We want the biaxial strain in the (001) plane at which the mean nearest-neighbour distance of Ti3Al8Mo (Imm2) reaches 2.674 Å, within 0.002 Å, and we find it with PBEsol calculations in VASP. We can only run calculations at -3, -1.5, 0, +1.5 and +3 %, so those are the settings we have to work with.

The first run, at 0 %, gives 2.686 Å. Right now we are too high. Here the physics helps: stretching a crystal usually moves its atoms apart. That points us to -1.5 %, which gives 2.675 Å. That is within the tolerance, so we stop here after two runs.